## Finding a crystal among crystals that contain antimony that has the wanted formation energy

To find a formation energy of −0.0716 eV/atom within 0.0100 eV/atom among 10 crystals that contain antimony, we calculated the candidates one at a time with N12 in VASP. Here is the mean nearest-neighbour distance for each candidate, taken from earlier calculations.

```
candidate	mean nearest-neighbour distance (Å)
ZnSnSbP (Cc)	2.4719
NaCu2SbS4 (I-42m)	2.3685
Cu2HgSbS4 (I-42m)	2.3563
Cu2AgSbS4 (I-42m)	2.3329
Ga4SbAs3 (Cm)	2.4717
MgGeSb2 (I-42d)	2.6830
ZnSnSb2 (I-42d)	2.6867
Al3SbAs2 (Imm2)	2.4693
Sb2SeO2 (I4/mmm)	2.4143
In6Sb3As2P (Cm)	2.6523
```

Among crystals that contain antimony, a larger mean nearest-neighbour distance has mostly gone with a higher formation energy in earlier results, and the search uses that as a guide. A first calculation for Cu2AgSbS4 gives a formation energy of −0.1525 eV/atom. Too low. We move to a larger mean nearest-neighbour distance and try NaCu2SbS4 (2.3685 Å), which gives −0.3517 eV/atom. Against the rule of thumb, NaCu2SbS4 moved the result away from the target. The mean nearest-neighbour distance clearly isn't the whole story, so the search goes on. Since that is too low, we pick ZnSnSbP, whose mean nearest-neighbour distance is larger at 2.4719 Å. Its result is −0.0830 eV/atom. Since that is too low, we pick MgGeSb2, whose mean nearest-neighbour distance is larger at 2.6830 Å. Its result is 0.0312 eV/atom. Since that is too high, we pick In6Sb3As2P, whose mean nearest-neighbour distance is smaller at 2.6523 Å. Its result is −0.0726 eV/atom. That fits, so the search stops with this crystal.